Here is how I looked for the strain along [010] under uniaxial stress that brings the uniaxial stress of BaSrHf2O6 (P4/mmm) to -4.5 GPa, within 0.5 GPa. All runs used PBE in the unnamed code. Only -2, -1, +1 and +2 % are available as settings for these runs.

I started at -1 %, which gave -2.3 GPa. With the current value too high, and given that more stretching needs more tensile stress, the sensible next step was -2 %. It produced -4.7 GPa. Since that falls inside the tolerance, no further runs were needed. In total it took two runs.